The aim is to find the biaxial strain in the (0001) plane at which the mean nearest-neighbour distance of ZnCdO2 (P3m1) reaches 2.042 Å, within 0.001 Å. Calculations with PET-OMat-S+D3(BJ) in UPET are used to answer this. Only the settings -1.5, -0.75, 0, +0.75 and +1.5 % were available for the runs.

A first calculation at 0 % returns 2.049 Å.
At this point the result is too high. It is known that stretching a crystal usually moves its atoms apart. This points the search toward -1.5 %, where the value is 2.042 Å.
This is within the tolerance of the target, so the search ends here.